# Which of the crystals that contain zinc has the wanted band gap

We have 10 crystals that contain zinc and want one whose band gap is 1.909 eV, plus or minus 0.080 eV. One candidate at a time, we calculate it with r2SCAN in the unnamed code. Just so it's clear, the relaxation of the structures was done earlier, with PBE. Here's the mean atomic mass of each candidate, known before we start.

```
candidate    structure  mean atomic mass (u)
InGaZnO4           R3m                 44.85
Mn2ZnPd         P4/mmm                 70.42
Zn2Cu3O5          R-3m                 40.14
ZnCdTeSe           R3m                 96.09
Mg2ZnCdO4         Amm2                 36.30
ZnNiSn8           C222                107.38
MgZnCdO3          P3m1                 41.68
MgZn2O3          P-3m1                 33.84
ZnCd4Hg3Se8         Cm                109.28
Zn2Hg2Te3Se        R3m                124.21
```

The choice is guided by earlier results for crystals that contain zinc, in which a higher mean atomic mass mostly came with a smaller band gap.

For the first run we take Zn2Cu3O5 and get 0.000 eV. We're under the target, so the next candidate should have a lower mean atomic mass. MgZn2O3 has 33.84 u, and it comes out at 2.370 eV. If we draw a straight line through the last two points, the target sits at a mean atomic mass near 35.07 u. The closest remaining candidate is Mg2ZnCdO4, at 36.30 u, which gives 1.937 eV. This is close enough to the target of 1.909 eV, so the search can stop with this crystal.